### Density of MnAu2 (I4/mmm) versus biaxial strain in the (001) plane: search for a target value

The aim is to find the biaxial strain in the (001) plane at which the density of MnAu2 (I4/mmm) reaches 14.626 g/cm³, within 0.020 g/cm³. Calculations with rSCAN in VASP are used. Calculations are available only at 0, +0.8, +1.6 and +2.4 %.

At 0 %, the first run yields 14.842 g/cm³. The current value is too high, and stretching a crystal usually lowers its density. The search therefore moves to +0.8 %, which yields 14.757 g/cm³. A straight line through the last two runs reaches the target at about +2.03 %. The nearest available setting, +2.4 %, gives 14.524 g/cm³. By linear estimate from the last two runs, the target lies at about +1.70 %. The run at +1.6 %, the nearest setting available, gives 14.633 g/cm³. This satisfies the target within tolerance, and the search ends.

All runs described above, in the order performed:

| strain (%) | density (g/cm³) |
|---|---|
| 0 | 14.842 |
| 0.8 | 14.757 |
| 2.4 | 14.524 |
| 1.6 | 14.633 |